Locating a wanted shear modulus among crystals of space group R-3m that contain oxygen

The task in this entry is to find, among 13 crystals of space group R-3m that contain oxygen, one whose shear modulus is 18.7 GPa within 4.0 GPa. Each candidate is calculated separately with PET-OMAD-S in UPET. From earlier calculations, the candidates have the volumes per atom shown here.

| candidate | volume per atom (Å³) |
|---|---|
| NaRhO2 | 10.74 |
| SrHgO2 | 19.84 |
| GaInO2 | 12.75 |
| LaCuO2 | 18.01 |
| BaHgO2 | 23.48 |
| Zn2GaIn3O8 | 12.14 |
| YOF | 12.89 |
| GaAgO2 | 11.93 |
| Mg3ZnO4 | 9.46 |
| LiCoO2 | 7.89 |
| ScAuO2 | 13.54 |
| CoPtO2 | 10.07 |
| VAuO2 | 13.18 |

I choose candidates with the help of earlier results for crystals of space group R-3m that contain oxygen: in these, the volume per atom and the shear modulus mostly move in opposite directions, so a larger volume per atom points to a lower shear modulus.

For VAuO2, the first candidate, the result is 24.6 GPa. Since the result lies above the target, I choose a candidate with a larger volume per atom. It is LaCuO2 (18.01 Å³), and the result is 17.4 GPa. This is the crystal I was looking for.